For TaNbC2 (P-6m2), the Fermi velocity depends on the strain along [11-20] under uniaxial stress. Using PBEsol in SIESTA, we search for the strain along [11-20] under uniaxial stress that gives 6.102 ×10⁵ m/s, within 0.005 ×10⁵ m/s. Consider only 0, +1, +2 and +3 %, since runs at any other setting are not possible here.

The first run, at 0 %, gives 6.042 ×10⁵ m/s. At the outermost setting the value is too low. The remaining candidates all lie on one side, and the next is +1 %. This run gives 6.062 ×10⁵ m/s. Drawing a straight line through the last two results puts the target near +3.0 %. The closest setting available is +3 %. It gives 6.140 ×10⁵ m/s. A straight line through the last two runs reaches the target at about +2.0 %. The nearest available setting is +2 %, which gives 6.099 ×10⁵ m/s. This meets the target of 6.102 ×10⁵ m/s within the tolerance. The search ends after four runs.